Aim: to find the biaxial strain in the (110) plane at which the volume per atom of AlAgSe2 (I-42d) reaches 24.899 Å³, within 0.080 Å³. Method: PBE calculations in VASP. Only the settings -3, -1.5, 0, +1.5 and +3 % are available for the calculations.

The first run is made at +1.5 % and gives 25.688 Å³. The current result is too high. It is known that stretching a crystal usually gives it more volume, so the search moves to 0 %, where the value is 25.270 Å³. Drawing a straight line through the two latest results puts the target near -1.3 %, so the next run is at -1.5 %. It gives 24.868 Å³. The result agrees with the target of 24.899 Å³ to within the tolerance, so the search is complete after three runs.